## Targeting a prescribed maximum atomic spin moment of LaFeS3 (R3m) via the pressure

The target is a maximum atomic spin moment of 2.16 μB ± 0.04 μB for LaFeS3 (R3m). The pressure is varied and each setting is evaluated with PBE in VASP. Calculations are available only at the following settings: 0, 1.5, 3, 4.5 and 6 GPa.

The first setting, 0 GPa, yields 2.76 μB.

An extreme setting was tried first. Its result was too high, which leaves only the settings on one side of it. Of these, 3 GPa is run next and gives 2.33 μB.

Taking the last two results as linear gives about 4.2 GPa for the target. The nearest available setting is 4.5 GPa, with 2.17 μB.

The target of 2.16 μB is thus reached within tolerance after three runs.